Search over biaxial strain in the (001) plane for a target Sommerfeld coefficient of SrVO3 (cubic perovskite)

Target: a Sommerfeld coefficient of 1.606 mJ/(K²·mol of atoms) (tolerance 0.004 mJ/(K²·mol of atoms)) for SrVO3 (cubic perovskite), to be reached by adjusting the biaxial strain in the (001) plane. Method PBEsol+DMFT, code w2dynamics 1.1.5 on the bands of Quantum ESPRESSO 7.5. The structures used here come from an earlier relaxation with r2SCAN. DMFT describes the paramagnet at 600 K. No settings other than -1, -0.5, 0, +0.5 and +1 % can be run.

The first run, at +0.5 %, gives 1.589 mJ/(K²·mol of atoms).
This is under the target. A second point is needed to see which way to move, so the next run is at 0 %: 1.560 mJ/(K²·mol of atoms).
From the last two runs, a linear estimate gives roughly +0.79 %. The closest setting that can be used is +1 %. It yields 1.605 mJ/(K²·mol of atoms).
This is within the tolerance, and the search ends after three runs.